Tuning the lattice parameter a of NaBr (rock salt) by means of the share of Na replaced by Li

For NaBr (rock salt), we look for the share of Na replaced by Li giving a lattice parameter a of 5.929 Å, accepting results within 0.030 Å. The calculations use PBEsol in Quantum ESPRESSO. Only the settings 0, 25, 50, 75 and 100 % are available for runs in this workflow.

The search begins with a run at 100 %. The result is 5.411 Å. With the first run at the limit of the range giving too low a value, the remaining settings all lie on one side of it. Of these, 75 % is taken next. The result is 5.571 Å. The last two runs, joined by a straight line, point to about 19 %. Running at the nearest available setting, 25 %, gives 5.828 Å. A straight line through the last two runs reaches the target at about 5 %. The nearest available setting is 0 %, which gives 5.934 Å. The result is close enough to 5.929 Å, and the search stops here after four runs.